Finding the strain along [001] under uniaxial stress that gives InN (rock salt) a set volume per atom

Task: find the strain along [001] under uniaxial stress at which the volume per atom of InN (rock salt) reaches 12.48 Å³ within 0.01 Å³, using LDA calculations in CP2K 2026.2. Only the settings -0.75, 0, +0.75 and +1.5 % are available for runs.

At 0 %: 12.40 Å³. Value too low. Since stretching a crystal usually gives it more volume, next: +0.75 %, giving 12.44 Å³. The last two runs, joined by a straight line, point to about +1.50 %. At +1.5 %, the closest available, the result is 12.48 Å³. This lies within the tolerance. Done after three runs.